# Searching among crystals of space group Cm for a chosen effective electron mass

Which of 9 crystals of space group Cm has an effective electron mass of 1.3 mₑ, within 0.1 mₑ? To answer this, the effective electron mass of one candidate after another is calculated with TASK in VASP. The calculations start from structures that had previously been relaxed with r2SCAN. The band gap of each candidate is already known from earlier calculations and is listed in the table below.

| candidate | band gap (eV) |
|---|---|
| ScZnCuSe3 | 1.684 |
| Al2InBiP2 | 1.484 |
| ZnInCuSe3 | 0.690 |
| Al5Ga3Sb4As4 | 0.683 |
| Al2InAsP2 | 2.436 |
| ZnAlCuSe3 | 1.844 |
| LaSc3Bi2O9 | 3.431 |
| LuScC3N6 | 3.080 |
| K2TaNbO6 | 3.081 |

Among crystals of space group Cm, a larger band gap has mostly gone together with a larger effective electron mass in earlier results, and the search uses this as a guide.

We begin with LuScC3N6, for which the calculation gives 1.1 mₑ.

The result lies below the target, so the next choice is LaSc3Bi2O9, with a larger band gap of 3.431 eV. This gives 1.2 mₑ.

This is the crystal the search was looking for, so no further candidates need to be checked.